We look for the biaxial strain in the (001) plane that brings the strain normal to the plane of Zr3Ga2 (P4/mbm) to −1.394 %, allowing a deviation of 0.200 %. The runs are PET-OMAD-S calculations carried out in UPET. Here the available settings are -1.5, -0.75, +0.75 and +1.5 %, and results exist for no others.

The first run, at −0.75 %, gives 0.940 %. As the value we have is too high, we use the fact that a crystal that is stretched in a plane usually gets thinner across it to decide where to go next. This points to +1.5 %, for which the calculation gives −1.932 %.

Drawing a straight line through the last two results, we expect the target near +1.08 %. We therefore run at +0.75 %, the closest available setting, and obtain −0.812 %. Since no further setting lies between +0.75 % and +1.5 %, and neither of their results is within the tolerance of the target, no setting satisfies the condition. The closest is +1.5 %, which gives −1.932 %. Linear interpolation between the two results suggests that −1.394 % would be met at about +1.14 %.